Target longitudinal speed of sound of SrS (rock salt) by varying the share of S replaced by Te

Question: which share of S replaced by Te gives SrS (rock salt) a longitudinal speed of sound of 4.3 km/s, to within 0.1 km/s? Runs with UPET at the PET-OMAD-S level settle it. The possible settings are 0, 25, 50, 75 and 100 %, and no others.

The first run, at 25 %, gives 4.6 km/s. That is too high, and one run does not show which way to go, so a second run follows at 75 %. It gives 4.0 km/s. A linear estimate from the last two runs puts the target at about 50 %, so we run the closest setting, 50 %, and get 4.3 km/s. The result is within tolerance, which ends the search after three runs.